The aim of this search is the biaxial strain in the (111) plane that brings the band gap of SiC (zinc blende) to 1.355 eV within 0.006 eV. All runs use PBE in VASP. Runs are possible only at -1.5, -1, -0.5 and 0 %, so the answer has to come from these settings.

My first calculation was at −1.5 %. The result is 1.274 eV. First run: extreme setting, value too low. Remaining settings lie on one side. Run at −1 % gives 1.310 eV. The linear estimate from the last two runs is about −0.38 %. At −0.5 %, the nearest setting I can use, the result is 1.342 eV. The change was in the right direction but too small. At 0 %, further along, the result is 1.371 eV. I found no setting that works. The target of 1.355 eV falls between the results for −0.5 % and 0 %, and there is no available setting between these two. Both results miss the tolerance. The closest is −0.5 %, at 1.342 eV. Interpolating linearly, I estimate that the target would be reached at about −0.28 %.